This section determines, by r2SCAN+D3(BJ) calculations in VASP, the biaxial strain in the (0001) plane for which the minimum direct gap of WS2 (P6_3/mmc) is 1.703 eV, within 0.020 eV. Runs are restricted to the settings -0.75, 0, +0.75 and +1.5 %.

The search begins at 0 %, where the result is 1.896 eV. This value is too high, and a single run does not show which way to go. A second run is therefore made at +0.75 %, giving 1.794 eV.

A linear estimate from the last two runs places the target near +1.42 %. The closest available setting is +1.5 %, which gives 1.699 eV. The result 1.699 eV at +1.5 % meets the target, and the search ends after three runs.